For InNi2Sn (Heusler), I want the biaxial strain in the (001) plane that puts the in-plane stress at -2.248 GPa, within 0.200 GPa. The runs use PBE in CP2K. Runs were possible only at -2, -1, +1 and +2 %, so the answer is limited to these settings.

I start at +2 %, which gives 2.072 GPa.
The value so far is too high. Since more stretching needs more tensile stress, I moved to -1 %, which gave -1.068 GPa.
The last two runs, joined by a straight line, point to about -2.1 %. I take -2 % as the nearest setting and obtain -2.147 GPa.
It meets the target of -2.248 GPa within the tolerance, so I made no further runs.